Here we have 9 crystals of space group Pmm2, and we look for one with a mean nearest-neighbour distance of 2.413 Å, within 0.030 Å. The mean nearest-neighbour distance is calculated for one candidate at a time with PET-MAD-S 1.6+D3(BJ) in UPET 0.3.1.

For every candidate, the mean atomic mass is known in advance:

```
candidate    mean atomic mass (u)
Al3InSbAsP2                 56.80
AlGaAsP                     50.65
AlB7As8                     43.88
MgCdHg2Te4                 131.04
YSc3In2N6                   44.79
Zn3HgSe2S2                  77.35
AlB7P8                      21.90
AlB7N8                      13.42
W3MoTe4Se4                 122.81
```

For crystals of space group Pmm2, a higher mean atomic mass mostly goes with a larger mean nearest-neighbour distance, as earlier results show. That helps us decide which candidate to try. First we calculate YSc3In2N6 and get a mean nearest-neighbour distance of 2.265 Å. Too low. So we look for a higher mean atomic mass and choose Al3InSbAsP2, at 56.80 u. Its result is 2.449 Å. A linear estimate based on the last two results points to a mean atomic mass of about 54.45 u. We pick AlGaAsP, whose mean atomic mass of 50.65 u is nearest among the remaining crystals, and get 2.390 Å. So this is the crystal we were looking for, and the search stops here after three runs.